### A target density among crystals that contain platinum

The question is which of 9 crystals that contain platinum has a density of 9.4 g/cm³, to within 0.3 g/cm³. Candidates are calculated one after the other with MS-B86bl in VASP 6.6.1.

The following table gives the known mean atomic mass of each candidate.

| candidate | structure | mean atomic mass (u) |
|---|---|---|
| PtSn4 | Ccce | 134.0 |
| AgPt | P4/nmm | 151.5 |
| GdMg2Pt9 | R-3m | 163.5 |
| PtGe2 | Pnnm | 113.4 |
| PtSi4 | Ccce | 61.5 |
| Co3Pt | Cu3Au type | 93.0 |
| TiAlCuPt | F-43m | 83.4 |
| PtRu3 | Cu3Au type | 124.6 |
| PtSn2 | Pnnm | 144.2 |

Earlier work on crystals that contain platinum links the mean atomic mass to the density. Where the mean atomic mass is higher, the density is mostly higher as well. This guides the selection. The calculation begins with Co3Pt and yields 12.6 g/cm³. The value exceeds the target, so the search moves to a lower mean atomic mass. The next candidate, PtSi4, has 61.5 u. It yields 6.8 g/cm³. The last two results define a straight line that meets the target at a mean atomic mass near 75.6 u. The candidate TiAlCuPt, with 83.4 u, comes closest. The calculation gives 9.7 g/cm³. This crystal meets the target of 9.4 g/cm³ within the tolerance. Three runs were needed in total.